### MgSiP2 (I-42d): determination of the strain along [001] under uniaxial stress that yields a target volume per atom

This section describes a search for the strain along [001] under uniaxial stress that brings the volume per atom of MgSiP2 (I-42d) to 21.01 Å³, with a tolerance of 0.01 Å³. All runs use PBEsol in CP2K. No setting other than -1.6, -0.8, 0, +0.8 and +1.6 % can be used in a run.

The initial setting is 0 %, for which the calculation gives 21.10 Å³. So far the result is too high. It is known that stretching a crystal usually gives it more volume. The search is therefore moved to -1.6 %, and 21.01 Å³ is obtained. The target is thereby met within the tolerance, so no further runs are made.